The task is to find which of 10 crystals of space group Pmmm that contain molybdenum reaches a Fermi velocity of 3.5 ×10⁵ m/s ±0.1 ×10⁵ m/s. Candidates are run one by one with PBEsol in GPAW.

Earlier calculations give the mean nearest-neighbour distance of each candidate:

| candidate | mean nearest-neighbour distance (Å) |
|---|---|
| Ru3Mo | 2.66 |
| TaCoRuMo | 2.66 |
| NiPtMo2 | 2.57 |
| CoRuWMo | 2.66 |
| TiCoRuMo | 2.63 |
| TaNbMo2 | 2.74 |
| TaW2Mo | 2.74 |
| AlNiCuMo | 2.60 |
| VMoSi2 | 2.50 |
| NbCoRuMo | 2.67 |

Going by past results for crystals of space group Pmmm that contain molybdenum, those with a larger mean nearest-neighbour distance mostly show a higher Fermi velocity, and the candidate is chosen accordingly.

1. TaW2Mo goes first and gives a Fermi velocity of 7.6 ×10⁵ m/s.
2. Since the value is too high, the next candidate is NiPtMo2, whose mean nearest-neighbour distance is smaller (2.57 Å). Result: 3.5 ×10⁵ m/s.

This crystal fits, so the search stops.